**Dependence of the band gap of MgHgTe2 (I-42d) on thickness of a film with (110) faces**

For MgHgTe2 (I-42d), the thickness of a film with (110) faces was sought at which the band gap equals 1.868 eV to within 0.007 eV, using the unnamed plane-wave code with r2SCAN+D3(BJ). Only the settings 6.8, 9.1, 11.4 and 13.7 Å can be used for the runs.

Starting at 13.7 Å gave 1.698 eV. The first run was made at the extreme end of the available settings, and its result was too low. Only settings on one side therefore remain, and 11.4 Å was taken next. It gave 1.760 eV. This moved towards the target without reaching it. Continuing in the same direction, 6.8 Å gave 1.882 eV. Since the target is bracketed by the runs at 6.8 Å and 11.4 Å, the next run was placed at 9.1 Å, giving 1.864 eV. The target of 1.868 eV is thereby met within the tolerance, and the search was stopped.